NbWSe2S2 (P3m1): vary biaxial strain in the (0001) plane until the mean nearest-neighbour distance is 2.4446 Å (tolerance 0.0007 Å). Calculated with LDA using GPAW 26.7.0. Runs are available only at -2.4, -1.6, -0.8 and 0 %.

At 0 %: 2.4539 Å.

Because stretching a crystal usually moves its atoms apart, a value that is too high calls for a step toward −0.8 %. Run at −0.8 %: 2.4490 Å.

Estimate by straight line: −1.52 %. Next run at −1.6 %: 2.4444 Å.

The result is close enough to 2.4446 Å. Search ends.